**Which pressure gives CsNaPb2Br6 (P4/mmm) the lattice parameter c we want?**

At which pressure does the lattice parameter c of CsNaPb2Br6 (P4/mmm) reach 11.799 Å, within 0.020 Å? I answer this with PET-MAD-S 1.6 calculations in UPET 0.3.1. You can choose among 0, 1, 2 and 3 GPa, since these are the settings at which runs can be done.

Starting at 2 GPa, I obtain 11.508 Å.

The value so far is too low. Since pressure usually shortens the lattice parameters, I know which side to search on, and I try 1 GPa next. It gives 11.642 Å.

Drawing a straight line through the last two results, I expect the target near -0.2 GPa. I run the closest available setting, 0 GPa, and get 11.809 Å.

This meets the target of 11.799 Å within the tolerance, and the search stops.